## Candidates among crystals of space group P6_3/mmc for a wanted bulk modulus

The target was a bulk modulus of 228 GPa, within 10 GPa. The candidates were 11 crystals of space group P6_3/mmc. I calculated one at a time, with PET-OMat-S in UPET 0.3.1.

Here is the volume per atom of each candidate from earlier calculations.

| candidate | volume per atom (Å³) |
|---|---|
| CrMoC2 | 9.383 |
| CaLi2 | 27.663 |
| La2Ir2I | 29.505 |
| La2Sn | 32.085 |
| Ni2Mo | 12.165 |
| Zr2AlN | 16.575 |
| MgCl2 | 26.513 |
| V2AlN | 11.805 |
| YCrGe3 | 18.247 |
| TiMoN2 | 9.851 |
| Na2SnPb | 31.066 |

I chose by volume per atom. In earlier results for crystals of space group P6_3/mmc, crystals with a larger volume per atom mostly have a lower bulk modulus. The first run was for Zr2AlN. It gave a bulk modulus of 127 GPa. That falls short. A crystal with a smaller volume per atom should help, so I ran CrMoC2, whose volume per atom is 9.383 Å³. It gave 349 GPa. The last two results, on a straight line, call for a volume per atom near 13.303 Å³. Among the remaining crystals, Ni2Mo is closest with 12.165 Å³. Its result was 232 GPa. That matches 228 GPa within the tolerance. This is the one. It took three runs.